### Matching a required electron affinity within films with (010) faces

Of 11 films with (010) faces, which reaches an electron affinity of 4.528 eV, within 0.070 eV? Calculations with PBEsol in VASP 6.6.1 answer this, one candidate at a time.

Earlier calculations provide the band gap listed below for each candidate.

| candidate | crystal structure | film | band gap (eV) |
|---|---|---|---|
| TaAlO4(010) | Pbcn | 5.6 Å | 4.41 |
| ZrGeO4(010) | P2_1/c | 9.3 Å | 2.86 |
| Al3Ga2P5(010) | Cm | 5.8 Å | 0.39 |
| Al3Ga2InN6(010) | Cm | 14.4 Å | 2.13 |
| Ba2TaBiO6(010) | C2/m | 12.1 Å | 2.45 |
| AlIn3As2P2(010) | Cm | 6.2 Å | 0.43 |
| Cd5Se2S3(010) | Cm | 4.2 Å | 2.02 |
| NaNO2(010) | Imm2 | 8.1 Å | 1.77 |
| GaIn2AsP2(010) | Imm2 | 12.3 Å | 0.90 |
| Al2Ga3As5(010) | Cm | 4.0 Å | 1.63 |
| Zn5SeS4(010) | Cm | 7.7 Å | 2.35 |

The choice is guided by earlier results for films with (010) faces: a larger band gap usually comes with a smaller electron affinity.

The search starts with Al3Ga2InN6(010), which gives 3.946 eV. The result lies below the target, so GaIn2AsP2(010) is tried next, as its band gap is smaller (0.90 eV). It gives 4.074 eV. The value falls short of the target, so the next candidate has a smaller band gap. Al3Ga2P5(010), at 0.39 eV, gives 5.195 eV. Following a linear estimate, the target should lie at a band gap of about 0.69 eV. No remaining crystal is closer to this than AlIn3As2P2(010), at 0.43 eV. Its result is 4.746 eV. The search found no match. By the results and the search rule, the wanted crystal should have a band gap from 0.43 eV to 0.90 eV, and no untried candidate lies in that range. The closest result was 4.746 eV, for AlIn3As2P2(010).